This search looks for the strain along [110] under uniaxial stress at which the maximum zone-centre phonon frequency without LO shift of Sc2AlN3 (I4/mmm) hits 704.4 cm⁻¹ to within 0.4 cm⁻¹, using PBE as implemented in Quantum ESPRESSO 7.5. The setup allows runs at 0, +1, +2 and +3 % and at nothing in between.

We start at 0 % and get 698.9 cm⁻¹. Because the first run already used an extreme setting and its value was too low, the search can only move in one direction. We tried +1 % next, which gives 701.8 cm⁻¹. From the last two runs, a straight line predicts the target at roughly +1.9 %. The nearest setting on offer is +2 %. It yields 704.6 cm⁻¹. That is close enough to 704.4 cm⁻¹ to count, so the search ends after three runs.